Crystals that contain iron screened for a target minimum direct gap

Among 12 crystals that contain iron, the task is to find one with a minimum direct gap of 2.51 eV, within 0.08 eV. The minimum direct gap is calculated with G0W0@PBE in VASP 6.6.1, one candidate at a time. The structures used here come from an earlier relaxation with PBEsol. For each candidate, the mean atomic mass is already known and is given in the following table.

```
candidate              mean atomic mass (u)
BaMgFeH6 (F-43m)                      24.84
Fe3RuC4 (R3)                          39.58
Mg2FeH6 (Fm-3m)                       12.28
TiFeTe (half-Heusler)                 77.10
Mg3FeS8 (R-3)                         32.10
FePI (Pmn2_1)                         71.24
Sr2FeH6 (Fm-3m)                       26.35
MgFePbH6 (F-43m)                      32.60
CaMgFeH6 (F-43m)                      14.03
FeAsCl (Pmn2_1)                       55.41
SrMgFeH6 (F-43m)                      19.31
FeTeSe (Pmn2_1)                       87.47
```

The selection is guided by a trend seen in earlier results for crystals that contain iron: a higher mean atomic mass mostly comes with a smaller minimum direct gap.

1. A first calculation for BaMgFeH6 gives a minimum direct gap of 2.16 eV.
2. Since the value is too low, the next choice is CaMgFeH6, with a lower mean atomic mass of 14.03 u. The result is 2.65 eV.
3. From the last two results, a straight line reaches the target at a mean atomic mass of roughly 17.12 u. The remaining candidate closest to this is SrMgFeH6, at 19.31 u, and it gives 2.46 eV.

This is the crystal the search was looking for.